# Which pressure gives CsInO2 (P6_3/mmc) the wanted mean nearest-neighbour distance

The goal is the pressure that brings the mean nearest-neighbour distance of CsInO2 (P6_3/mmc) to 2.41 Å, with a tolerance of 0.01 Å. The runs use LDA in GPAW 26.7.0. We can run calculations only at 0, 4, 8 and 16 GPa.

A first run at 4 GPa returns 2.38 Å.

The value so far is too low. Since pressure usually brings the atoms closer together, the search moves to 0 GPa, which gives 2.40 Å. This lies within the tolerance of the target, so the search ends here.